# Which of the crystals that contain aluminium reaches a given Young's modulus

Among 13 crystals that contain aluminium, we look for one with a Young's modulus of 195.82 GPa within 2.00 GPa, calculating the Young's modulus with EAM in LAMMPS 22 Jul 2025 for one candidate at a time.

Earlier calculations give the volume per atom of each candidate, as the following table lists.

```
candidate   structure  volume per atom (Å³)
TaAl10Cu          R-3                 16.43
AlNi2W        Heusler                 13.71
AlCo2Cu          P3m1                 12.35
AlCu2Ag2         Immm                 15.21
Al5Cu            Pmmn                 14.75
AlNiCu2Ag          Pm                 13.99
Al3NiAg           R3m                 15.73
Al2CoNi          P2_1                 11.71
AlMo2        fluorite                 18.62
Al7Pt            Pmmm                 15.96
Al12Ag3Au       Im-3m                 16.74
TiAlCu           Imma                 15.21
Al3Cu      Cu3Au type                 15.56
```

The choice follows a trend from earlier results for crystals that contain aluminium: where the volume per atom is larger, the Young's modulus is mostly lower.

1. The search starts at AlMo2, whose Young's modulus is 86.91 GPa.
2. To bring the result up, we take a crystal with a smaller volume per atom, namely AlCo2Cu at 12.35 Å³. Its result is 96.52 GPa.
3. This is too low, so we turn to a crystal with a smaller volume per atom: Al2CoNi, with 11.71 Å³, which gives 196.92 GPa.

With this value within the tolerance, the search has found its crystal after three runs.